The question was which of 11 crystals that contain carbon had a minimum direct gap of 1.10 eV, within 0.10 eV. It was answered by PBE+D3(BJ) calculations in CP2K, one candidate after another. For each candidate, the formation energy from earlier calculations is given here.

```
candidate    structure  formation energy (eV/atom)
Si5GeC6           P31m                     −0.2040
GeSnCO             R3m                      0.0511
CsLuC2O6          C2/c                     −2.1546
Si4SnC5           P3m1                      0.0422
SnC        zinc blende                      0.8142
SiC                R3m                     −0.3305
Si5SnC6           P31m                     −0.0988
LiAlH2CO5         Imma                     −1.8580
SnC           wurtzite                      0.8113
SnC           P6_3/mmc                      1.4444
Si5PbC6           P31m                      0.0320
```

For crystals that contain carbon, earlier results indicated that the minimum direct gap is mostly smaller where the formation energy is higher. This was used to pick candidates. The search started from CsLuC2O6, which gave 4.60 eV. To bring the value down, a higher formation energy was needed. SnC (wurtzite), with a formation energy of 0.8113 eV/atom, came next and gave 1.48 eV. The straight line through the two latest results met the target at a formation energy of about 1.1725 eV/atom, and SnC (P6_3/mmc), at 1.4444 eV/atom, was the nearest candidate left. It gave 1.05 eV. This crystal satisfied the target within the tolerance, and no further candidates were checked.